The biaxial strain in the (100) plane at which the density of Ti3SiSe8 (C2/m) reaches 5.54 g/cm³, within 0.01 g/cm³, was determined by calculations with PBEsol in Quantum ESPRESSO 7.5. Only -2.4, -1.6, -0.8 and 0 % are available as settings for these runs.

The search was started at 0 %, where 5.40 g/cm³ was obtained. Because the result so far was too low and stretching a crystal usually lowers its density, -0.8 % was chosen next. It gave 5.45 g/cm³. From a straight line through the last two runs, the target is expected at about -2.24 %. The closest available setting is -2.4 %, and it gave 5.54 g/cm³. This lies within the tolerance, and the search was stopped after three runs.